# TiMoCN (Cm): finding the biaxial strain in the (001) plane that gives a chosen density

We seek the biaxial strain in the (001) plane at which the density of TiMoCN (Cm) comes to 6.848 g/cm³, within 0.020 g/cm³. Each run is a calculation with LDA in SIESTA. Only the settings -3.6, -2.4, -1.2 and 0 % can be computed.

We begin at -2.4 %. The result is 6.975 g/cm³. The current value is too high. Since stretching a crystal usually lowers its density, the setting should move accordingly. The next run uses -1.2 %. Its value is 6.855 g/cm³. This meets the target of 6.848 g/cm³ within the tolerance. The search stops after two runs.